### Finding the biaxial strain in the (100) plane that gives LaMnSi2 (Cmcm) a chosen mean nearest-neighbour distance

At which biaxial strain in the (100) plane does LaMnSi2 (Cmcm) reach a mean nearest-neighbour distance of 2.5242 Å, within 0.0020 Å? We answer this with PBEsol calculations in VASP 6.6.1. The available settings are -3, -2, -1 and 0 %, and runs are limited to these.

We start at 0 % and obtain 2.5381 Å.

The value so far is too high. Since stretching a crystal usually moves its atoms apart, the next run uses -2 %, which gives 2.5106 Å.

Next, a linear estimate: about -1.0 %. The nearest available setting is -1 %, and it gives 2.5246 Å.

That is close enough to the target of 2.5242 Å, and the search stops here.

Below is every run from this study, in chronological order.

```
strain (%)  mean nearest-neighbour distance (Å)
0                                        2.5381
-2                                       2.5106
-1                                       2.5246
```